At which biaxial strain in the (11-20) plane does Ru4Si3Ge (R3) attain a density of 8.11 g/cm³ (tolerance 0.02 g/cm³)? This is addressed with PET-OMat-S calculations performed in UPET. Calculations are available only at the following settings: 0, +1.5, +3 and +4.5 %.

The first setting, 0 %, yields 8.56 g/cm³.

It is known that stretching a crystal usually lowers its density. As the value so far is too high, the search moves to +3 %, which gives 8.25 g/cm³.

A linear fit to the two most recent results places the target near +4.4 %. At +4.5 %, the nearest setting available, the result is 8.10 g/cm³.

As this is within tolerance of the target value, no further runs are needed.